We want to find the pressure at which ZrHf2O6 (Immm) has a mean nearest-neighbour distance of 2.169 Å, with a tolerance of 0.001 Å. To do this, we run PET-OMAD-S calculations in UPET 0.3.1 at several settings. Keep in mind that the search is limited to the settings 0, 3, 6 and 9 GPa, because runs can only be carried out at these.

We begin at 0 GPa and obtain 2.177 Å. The result so far is too high. Since pressure usually brings the atoms closer together, the next setting should lie on the side that corrects this, so we ran 6 GPa, which gave 2.162 Å. The last two runs define a straight line, and it meets the target at about 3.2 GPa. Since 3 GPa is the nearest setting we can use, we run there and find 2.169 Å. The result at 3 GPa, 2.169 Å, is within the tolerance, so we stop here.

The table below lists every run described above, in the order in which it was made.

```
pressure (GPa)  mean nearest-neighbour distance (Å)
0                                             2.177
6                                             2.162
3                                             2.169
```